A density of 8.11 g/cm³, with a tolerance of 0.08 g/cm³, is to be found among 10 crystals of space group R-3m that contain tellurium. Each candidate is calculated separately with PET-MAD-S 1.6 in UPET. Values of mean atomic mass are known in advance for all candidates and are shown below.

| candidate | mean atomic mass (u) |
|---|---|
| Sn5Te3Se2 | 113.4 |
| ScInTe2 | 103.7 |
| BaHgTe2 | 148.3 |
| InCuTe2 | 108.4 |
| Ge2TeSe | 88.0 |
| Ag4Te3 | 116.3 |
| In2TeS | 97.3 |
| AlAuTe2 | 119.8 |
| CdPbTe2 | 143.7 |
| Y4Te2Se | 98.5 |

Among crystals of space group R-3m that contain tellurium, mean atomic mass and density mostly rise together according to earlier results. This trend was used to pick the next candidate.

For InCuTe2, taken as the first candidate, 7.26 g/cm³ is obtained.

The value is too low. A candidate with a higher mean atomic mass, AlAuTe2 at 119.8 u, was calculated next and yields 8.14 g/cm³.

This is therefore the crystal that was being looked for, with the target of 8.11 g/cm³ met within tolerance.